Which pressure gives HgPbTe2 (R-3m) a mean nearest-neighbour distance of 3.023 Å? A deviation of up to 0.003 Å is accepted. The mean nearest-neighbour distance is calculated with PET-OMAD-S in UPET. Only 0, 1, 2 and 3 GPa are open to calculation.

The first run, at 3 GPa, gives 3.013 Å.

So far the result is too low. We know that pressure usually brings the atoms closer together. That points to 2 GPa, which gives 3.028 Å. Between 2 GPa and 3 GPa there is no further setting to try. Their results enclose 3.023 Å but lie outside the tolerance. 2 GPa comes closest, with 3.028 Å. Interpolating gives roughly 2.3 GPa.